My aim was to find a crystal among 12 crystals that contain palladium with a longitudinal speed of sound of 4.29 km/s, allowing a deviation of 0.07 km/s. Each candidate was calculated separately with PBEsol in the unnamed plane-wave code.

I started from earlier calculations of the volume per atom, which I collected for all candidates in this table:

| candidate | structure | volume per atom (Å³) |
|---|---|---|
| AgPdSn2 | P-3m1 | 21.00 |
| InPd7 | Fm-3m | 15.05 |
| PdRuGe | half-Heusler | 15.61 |
| Pd5Pt3 | R-3m | 14.69 |
| InPd6Sn | Fm-3m | 15.66 |
| Pd3Se2 | R32 | 18.33 |
| Ni7Cu4PdSn4 | Pmmm | 13.13 |
| Au3Pd | Cu3Au type | 16.34 |
| ThPdSn | half-Heusler | 25.20 |
| PdPt3Si4 | Pm | 14.80 |
| Mn4Co3Pd | P4/mmm | 11.94 |
| Zr3Al3Ag2Pd | P-62m | 17.95 |

Earlier results for crystals that contain palladium show that those with a larger volume per atom mostly have a lower longitudinal speed of sound. I used this to guide my choice. I started with Mn4Co3Pd, which gave 6.14 km/s. To bring the result down, I went to AgPdSn2, which has a larger volume per atom (21.00 Å³). Its result was 3.73 km/s. From a linear estimate based on the last two results, the target should lie near a volume per atom of 18.89 Å³. The closest remaining candidate was Pd3Se2, at 18.33 Å³, which gave 4.24 km/s. That meets the target of 4.29 km/s within the tolerance, so this is the crystal I wanted, found after three runs.